A chosen electron affinity sought among films that contain potassium

The question was which of 10 films that contain potassium has an electron affinity of 1.16 eV, within 0.05 eV. The electron affinity was calculated with PBE0@PBE in GPAW, for one candidate at a time. Before these calculations, the structures were relaxed with PBEsol. Listed below is the band gap of each candidate, taken from earlier calculations.

```
candidate          crystal structure                    film  band gap (eV)
K2Sn2SbAs(10-10)                   –  7 Å, Sb at the surface          1.397
KLiZnS2(100)                   I-4m2                   3.9 Å          4.417
KAgCl2(001)                        –  11 Å, K at the surface          3.756
RbKCl2(11-20)                   R-3m                   9.0 Å          6.346
CsRb2K3Br6(11-20)                  –  7 Å, Rb at the surface          5.736
CsK3Na2Br6(11-20)                  –  7 Å, Na at the surface          5.718
KAgSiO3(001)                    C2/c                  10.0 Å          4.296
K2SiF6(110)                    Fm-3m                  11.5 Å          9.758
KCl(001)                   rock salt                   6.2 Å          6.950
K4ZnAs2(11-20)                  R-3m                  14.2 Å          1.648
```

Among films that contain potassium, earlier results indicate that the electron affinity is mostly smaller where the band gap is larger. This served as a guide in the search.

The first calculation was done for RbKCl2(11-20) and gave an electron affinity of 0.85 eV. To bring the result up, CsK3Na2Br6(11-20) was taken next, as its band gap of 5.718 eV is smaller. It gave 1.58 eV. The last two results, joined by a straight line, reach the target at a band gap of about 6.079 eV. The candidate nearest to this, CsRb2K3Br6(11-20) (5.736 eV), gave 1.18 eV. The target of 1.16 eV is met within the tolerance, so this crystal is the one that was sought.